**Search among crystals that contain germanium for a target effective electron mass**

This search looked among 9 crystals that contain germanium for one with an effective electron mass of 0.949 mₑ, within 0.030 mₑ, calculating one candidate after another with r2SCAN+rVV10 in the unnamed plane-wave code. The structures used here came from an earlier relaxation with PBEsol.

The table below lists the band gap of each candidate, taken from earlier calculations.

| candidate | structure | band gap (eV) |
|---|---|---|
| Si3Ge6Sn | Cm | 0.365 |
| Ag6MoGeS8 | Pm | 0.644 |
| Hf3GeO8 | C2 | 4.960 |
| Si2Ge2PbC5 | R3m | 0.360 |
| MgTiGeO5 | Amm2 | 3.206 |
| Ge4PbC5 | R3m | 0.932 |
| Si3GePbC5 | R3m | 0.375 |
| Ge2PbTe2Se | P1 | 0.777 |
| Ag6WGeS8 | Pm | 0.916 |

The choice was guided by earlier results for crystals that contain germanium, in which a larger band gap mostly went with a larger effective electron mass.

1. Si3Ge6Sn came first and gave an effective electron mass of 0.194 mₑ.
2. Too low, so the search moved to a larger band gap, choosing MgTiGeO5 at 3.206 eV. It gave 1.121 mₑ.
3. The value was above the target. A smaller band gap was needed, and Ag6WGeS8, at 0.916 eV, gave 0.960 mₑ.

That result was within the tolerance, and the search among the crystals ended with this one.